Which of these 10 crystals of three elements has a transverse speed of sound of 3.171 km/s, within 0.070 km/s? To answer that, the candidates were calculated one at a time with r2SCAN in the unnamed plane-wave code.

Here is the mean nearest-neighbour distance of each candidate, taken from earlier calculations:

```
candidate  structure  mean nearest-neighbour distance (Å)
Ta8Ni3Pt        P422                                2.556
Ga3AlAs4       P-4m2                                2.454
AlCuRu2         Pmm2                                2.592
Al2GaN3       Cmc2_1                                1.895
AlInO3           R32                                1.970
AlCuRu2        I-4m2                                2.633
Ba3Sn2O7      I4/mmm                                2.236
GeSn2Te4        C2/m                                2.970
NaAsSe2         R-3m                                2.788
La3Te2S       I4/mmm                                3.000
```

For crystals of three elements, earlier results suggest a trend: the mean nearest-neighbour distance and the transverse speed of sound tend to move in opposite directions, so those with a larger mean nearest-neighbour distance mostly have a lower transverse speed of sound. This guides which one to pick.

The first candidate is NaAsSe2, and its transverse speed of sound comes out at 2.536 km/s. The value is too low. Going to a smaller mean nearest-neighbour distance leads to Ta8Ni3Pt at 2.556 Å, which gives 2.563 km/s. That is too low, so the next candidate should have a smaller mean nearest-neighbour distance: Ga3AlAs4, with a mean nearest-neighbour distance of 2.454 Å. It gives 3.103 km/s. This crystal is the answer, since its result is within the tolerance of the target.